Calculations with PBEsol in CP2K are used to answer one question: at which pressure does Al3Co2Ag (Cm) reach a mean nearest-neighbour distance of 2.426 Å, within 0.001 Å? Only a fixed set of settings can be run: 0, 1.5, 3 and 4.5 GPa.

The first run, at 0 GPa, gives 2.444 Å. Here the result is too high. Since pressure usually brings the atoms closer together, we can tell where to look rather than guess. The next run uses 3 GPa, and it yields 2.431 Å. The last two runs define a straight line. It meets the target at about 4.2 GPa, so we take the nearest setting, 4.5 GPa. The result is 2.426 Å. That value is near enough to the target, so we stop after three runs.